### Screening crystals that contain zinc for a target formation energy

The question here is which of 13 crystals that contain zinc has a formation energy of -2.0504 eV/atom, within 0.0800 eV/atom, where the formation energy is calculated with SevenNet-0 in SevenNet one candidate at a time. We start from the mean nearest-neighbour distance of each candidate, which earlier calculations provide, as shown in the following table.

```json
[
  {"candidate": "GdZn2", "structure": "cubic Laves", "mean nearest-neighbour distance (Å)": 2.9040},
  {"candidate": "ZnCdSi2O6", "structure": "C2/c", "mean nearest-neighbour distance (Å)": 1.7368},
  {"candidate": "ZnSiO3", "structure": "Imm2", "mean nearest-neighbour distance (Å)": 1.8415},
  {"candidate": "ZnSiO3", "structure": "Ibam", "mean nearest-neighbour distance (Å)": 1.7013},
  {"candidate": "YZn2", "structure": "P6_3/mmc", "mean nearest-neighbour distance (Å)": 2.8352},
  {"candidate": "ZnAlInO4", "structure": "R3m", "mean nearest-neighbour distance (Å)": 1.9716},
  {"candidate": "MgZnCdO3", "structure": "Cm", "mean nearest-neighbour distance (Å)": 2.0327},
  {"candidate": "MgZnB4C4", "structure": "P2/m", "mean nearest-neighbour distance (Å)": 1.7275},
  {"candidate": "ZnF2", "structure": "Pbcn", "mean nearest-neighbour distance (Å)": 2.0351},
  {"candidate": "Zn2SeS", "structure": "Pmc2_1", "mean nearest-neighbour distance (Å)": 2.3958},
  {"candidate": "MgZn2O3", "structure": "Pmm2", "mean nearest-neighbour distance (Å)": 1.9975},
  {"candidate": "Zn2SeS", "structure": "P6_3mc", "mean nearest-neighbour distance (Å)": 2.3921},
  {"candidate": "ZnS", "structure": "P6_3mc", "mean nearest-neighbour distance (Å)": 2.3600}
]
```

For crystals that contain zinc, earlier results suggest that the mean nearest-neighbour distance and the formation energy mostly rise together, so those with a larger mean nearest-neighbour distance tend to have a higher formation energy. This guides the choice.

A first calculation for ZnCdSi2O6 gives a formation energy of -2.2027 eV/atom. Below target. The next choice is ZnSiO3 (Imm2), with a larger mean nearest-neighbour distance of 1.8415 Å. Its result is -2.0704 eV/atom. That matches the target of -2.0504 eV/atom closely enough, and this crystal is the one the search was after.